This section describes a search for the pressure that brings the lattice parameter c of ZrTiW3C5 (R3m) to 37.8480 Å, with a tolerance of 0.0200 Å. All runs use SevenNet-l3i5 in SevenNet. Runs are possible at the following settings only: 0, 3, 6 and 12 GPa.

Starting at 0 GPa, the first result is 38.0057 Å. Because pressure usually shortens the lattice parameters and the current value is too high, 3 GPa is chosen for the next run. It yields 37.8499 Å. At 3 GPa, the calculated value of 37.8499 Å is sufficiently close to the target, so no further runs are needed.